The aim of this search is a density of 4.7 g/cm³ within 0.1 g/cm³ among 14 crystals of four elements. The density of each candidate was calculated individually with rev-vdW-DF2 in VASP 6.6.1. The table below gives the known mean atomic mass for every candidate.

| candidate | mean atomic mass (u) |
|---|---|
| Zn2Cd3Sn3O8 (P4mm) | 59.51 |
| Ge2Pb2Se7S (Cm) | 95.38 |
| YbGePCl (R3m) | 78.03 |
| Ge2BiSbS5 (R3m) | 70.70 |
| HfWMo2S8 (P-6m2) | 67.56 |
| TiBeTeC (R3m) | 49.12 |
| AlGaAsN (R3m) | 46.41 |
| CoPtSiGe (P4mm) | 88.68 |
| Hf2TiSe3S3 (Cm) | 81.99 |
| WSiP2O8 (Pm) | 33.49 |
| TiWMo2Te8 (P3m1) | 120.37 |
| TaNbTe2Se2 (P-6m2) | 114.50 |
| CdPtGe2O4 (Cm) | 64.59 |
| Ni2AsPSe6 (Cm) | 69.71 |

Among crystals of four elements, a higher mean atomic mass has mostly gone with a higher density in earlier results, and I chose candidates accordingly. The density of CoPtSiGe, the first candidate, is 10.7 g/cm³. The value is above the target. Moving to a lower mean atomic mass, I calculated WSiP2O8, whose mean atomic mass is 33.49 u, and found 4.5 g/cm³. The value is below the target. Moving to a higher mean atomic mass, I calculated AlGaAsN, whose mean atomic mass is 46.41 u, and found 4.6 g/cm³. This crystal is therefore the one I was looking for.